Target for this series: a band gap of 1.12 eV for Mg2Zn5O7 (R3m), within 0.01 eV, by adjusting the pressure. Calculations are done with AM05 in VASP. Structural relaxation was carried out separately, with r2SCAN, before the present calculations. The accessible settings are limited to 0, 4, 8, 12 and 16 GPa, and the answer is therefore confined to these values.

Starting at 0 GPa, the calculation yielded 1.04 eV. Because the first run was made at the extreme setting and its result was too low, the search can proceed in one direction only. The run at 8 GPa followed and gave 1.11 eV. This result falls within the accepted tolerance around the target of 1.12 eV. No further setting was tested.